**Screening crystals of three elements for a chosen value of the minimum direct gap**

Among 10 crystals of three elements, we look for one with a minimum direct gap of 2.09 eV, within 0.09 eV. Each candidate is calculated in turn, using PBE in CP2K. The geometries used here come from an earlier relaxation with PBEsol. As a guide, the following table lists the mean atomic mass of each candidate, which is known beforehand.

| candidate | mean atomic mass (u) |
|---|---|
| YAlSe3 (Imma) | 70.6 |
| Ge2SiN4 (Imma) | 32.8 |
| V2CdO6 (C2/m) | 34.5 |
| ScAlN2 (Pmmn) | 25.0 |
| Fe3RuC4 (R3) | 39.6 |
| CaZn3O4 (Cm) | 37.5 |
| TaSbO4 (I-4m2) | 61.1 |
| Li8SO3 (P-42m) | 11.3 |
| Ge2SnN4 (Cc) | 45.7 |
| AlBN2 (Pmc2_1) | 16.5 |

The choice is guided by what earlier results show for crystals of three elements, namely that a higher mean atomic mass mostly comes with a smaller minimum direct gap.

The first candidate is Li8SO3, with a minimum direct gap of 2.74 eV.

The value exceeds the target, so we turn to a crystal with a higher mean atomic mass. For AlBN2, at 16.5 u, the result is 4.72 eV.

The result for AlBN2 runs against the guide and away from the target, which shows that the mean atomic mass alone does not settle the matter. The search continues. To bring the value down, we pick TaSbO4, whose mean atomic mass of 61.1 u is higher. This yields 2.09 eV.

So this crystal is the answer, matching 2.09 eV closely enough.